Here I look among 11 crystals of space group R32 for one with a maximum zone-centre phonon frequency without LO shift of 675.26 cm⁻¹ within 5.00 cm⁻¹, calculating each candidate in turn with MACE-MPA-0+D3(BJ) in MACE 0.3.16. From earlier calculations, the candidates have the following mean nearest-neighbour distances.

| candidate | mean nearest-neighbour distance (Å) |
|---|---|
| Na2NbAsO6 | 1.8616 |
| MgAl2SnO6 | 1.9161 |
| SrY2TiO6 | 2.0400 |
| Y2TiGeO6 | 2.0059 |
| Y2TiSnO6 | 2.0503 |
| LaLuAl2O6 | 1.9776 |
| CdSnO3 | 2.1207 |
| Y2TiPbO6 | 2.0482 |
| LaScAl2O6 | 1.9642 |
| BaZrAl2O6 | 2.0065 |
| SrAl2SnO6 | 1.9717 |

I choose using a trend from earlier results for crystals of space group R32: where the mean nearest-neighbour distance is larger, the maximum zone-centre phonon frequency without LO shift is mostly lower.

My first choice is LaScAl2O6, which gives 761.27 cm⁻¹.

The value is too high, so the next candidate is Y2TiSnO6, with a larger mean nearest-neighbour distance of 2.0503 Å. It yields 644.48 cm⁻¹.

A linear estimate from the last two results gives a mean nearest-neighbour distance of about 2.0276 Å. The closest remaining candidate is SrY2TiO6 (2.0400 Å), which yields 678.36 cm⁻¹.

The result is within the tolerance, so this is the crystal I wanted.